The aim is to find the biaxial strain in the (001) plane that brings the band gap of ZrSn2S6 (C2/m) to 1.05 eV within 0.01 eV. We calculate this with r2SCAN+D3(BJ) in VASP 6.6.1. We compute this quantity only at -2.25, -1.5, -0.75 and 0 %.

The first run, at -1.5 %, gives 1.13 eV. This is too high, and a single run does not show which way to go, so we add a second run at 0 %, which gives 0.98 eV.

A straight line through the last two runs reaches the target at about -0.70 %. The nearest available setting, -0.75 %, gives 1.05 eV. The result meets the tolerance, and no further runs are needed.